This entry determines, by PBEsol calculations in VASP, the biaxial strain in the (110) plane at which Fe6CoPt (P4/mmm) attains a mean nearest-neighbour distance of 2.4826 Å within 0.0020 Å. Calculations can be done at -3, -1.5, 0, +1.5 and +3 % and at no other settings.

A first calculation at 0 % yields 2.4601 Å. Because stretching a crystal usually moves its atoms apart, a value that is too low tells me which side to search. I choose +3 % and obtain 2.4813 Å. This is within the tolerance, so I stop here.